**Matching a target elastic constant C33 within crystals that contain aluminium**

The aim is to find which of 9 crystals that contain aluminium has an elastic constant C33 of 222.1 GPa within 10.0 GPa. Calculations with PET-MAD-S 1.6 in UPET 0.3.1 treat the candidates one after the other.

Earlier calculations provide the volume per atom of each candidate, listed in the following table.

| candidate | structure | volume per atom (Å³) |
|---|---|---|
| AlGaPN | R3m | 15.463 |
| Al2PtRu | P4/mmm | 13.692 |
| AlInB2P4 | R3m | 16.958 |
| AlGa2N3 | P-3m1 | 8.974 |
| Al7As6P | R3 | 22.565 |
| AlAgTe2 | R-3m | 24.917 |
| AlW6SiC4 | P-6m2 | 12.120 |
| AlGaInSb3 | I4mm | 26.922 |
| Al2In3Sb3As2 | R3m | 29.925 |

The choice of candidates follows a trend seen in earlier results for crystals that contain aluminium. In these, a larger volume per atom usually comes with a lower elastic constant C33.

For AlW6SiC4, the first candidate, the calculation gives 417.8 GPa.

The value exceeds the target. We therefore choose Al7As6P, whose volume per atom is larger at 22.565 Å³, and obtain 140.4 GPa.

This is too low, so we turn to a crystal with a smaller volume per atom: AlInB2P4, with a volume per atom of 16.958 Å³, gives 251.6 GPa.

After three runs, we close the search without a suitable crystal. To meet the target of 222.1 GPa, the crystal needs a volume per atom between 16.958 Å³ and 22.565 Å³ according to the data and the search rule. No remaining candidate falls in this interval, and AlInB2P4 comes closest at 251.6 GPa.